## Crystals that contain niobium screened for a prescribed minimum direct gap

From a set of 12 crystals that contain niobium, a crystal with a minimum direct gap of 2.136 eV, allowing a deviation of 0.100 eV, is to be found. Each candidate is calculated individually in GPAW at the r2SCAN level. Earlier calculations provide the formation energy for each candidate. These values are collected below.

```
candidate          formation energy (eV/atom)
NbPb2BiO6 (Amm2)                        -1.79
Nb2Pd3S8 (Pbam)                         -0.85
TaNbAg2O6 (C2)                          -2.11
TaNbSb2O10 (Pm)                         -2.20
K6TaNbSe8 (R3)                          -1.33
LaNbPb2O6 (Pmm2)                        -2.39
TaNbAl2O8 (Cm)                          -3.14
TaNbO5 (Cmcm)                           -2.83
Lu2TaNbO8 (P2)                          -3.48
ScNbSi2O8 (I-4m2)                       -3.11
LaNbO4 (P-4m2)                          -3.05
YNbO4 (P2/c)                            -3.50
```

Earlier results for crystals that contain niobium show that those with a higher formation energy mostly have a smaller minimum direct gap. This is used to guide the choice of candidates. The calculation of ScNbSi2O8 is carried out first and gives 3.547 eV. The last result exceeds the target. A candidate with a higher formation energy is therefore calculated: TaNbSb2O10 (-2.20 eV/atom), which yields 2.868 eV. Drawing a straight line through the last two points, the target should sit near a formation energy of -1.22 eV/atom. K6TaNbSe8 is nearest among those left, with -1.33 eV/atom, and comes out at 2.172 eV. This is within the tolerance around the target of 2.136 eV, so this crystal is the one sought. The search is ended after three runs.